**Searching crystals of space group P3m1 for a given Young's modulus**

Which of 13 crystals of space group P3m1 has a Young's modulus of 239.59 GPa, within 10.00 GPa? We calculate the Young's modulus with PET-OMAD-S in UPET 0.3.1, one candidate at a time.

The starting point is the formation energy of each candidate, which earlier calculations supply as follows.

```
candidate     formation energy (eV/atom)
AlGa2In3N6                         −0.37
Ti8VAlC3N3                         −1.16
Hf2TaC2N                           −1.21
HfTaV2N4                           −1.37
Al3Ga5Sb3As5                       −0.23
MgCdHgS3                           −0.74
Ga3AsP2                            −0.37
ZrHfTiN3                           −1.94
CaAl2SiPb                          −0.16
Zn2Hg2SeS3                         −0.45
Cd8Te3SeS4                         −0.49
Al2InSbP2                          −0.26
CdCu3Se2S2                         −0.20
```

The choice of the next candidate follows a trend seen in earlier results for crystals of space group P3m1: a higher formation energy mostly comes with a lower Young's modulus.

A first calculation, for MgCdHgS3, returns 42.12 GPa.

Too low a value calls for a lower formation energy. With −1.37 eV/atom, HfTaV2N4 fits, and its calculation yields 397.00 GPa.

A straight line through the last two results puts the target at a formation energy of about −1.09 eV/atom. Among the remaining candidates, Ti8VAlC3N3 comes nearest (−1.16 eV/atom), and it gives 233.82 GPa.

The result meets the target of 239.59 GPa, so this crystal is the one sought.